Picking one of the crystals that contain indium by its band gap

We have 9 crystals that contain indium to choose from. We want one with a band gap of 1.574 eV, give or take 0.080 eV. Each candidate is calculated in turn with HSEsol in the unnamed plane-wave code. We did not relax the structures with the same method. That step was done with r2SCAN.

The table below gives the known mean atomic mass of each candidate.

| candidate | mean atomic mass (u) |
|---|---|
| Y2Sc2Ga2InN7 (Imm2) | 44.3 |
| Y7ScIn4N12 (I4/mmm) | 53.9 |
| GaIn2Sb3 (I-4m2) | 110.8 |
| InCuAu2 (P4/mmm) | 143.1 |
| YSc7In4N12 (I4mm) | 43.0 |
| AlIn3Au2Sb6 (C222) | 124.7 |
| AlInO3 (I4/mcm) | 38.0 |
| Al2In2As3P (P1) | 67.4 |
| Sc3In2N5 (Immm) | 43.5 |

Earlier results for crystals that contain indium show that those with a higher mean atomic mass mostly have a smaller band gap. We use this to guide the choice. We begin with Sc3In2N5 and get 2.003 eV. We are above the target. So we look for a higher mean atomic mass. Al2In2As3P, at 67.4 u, gives 1.629 eV. This is the crystal we were looking for.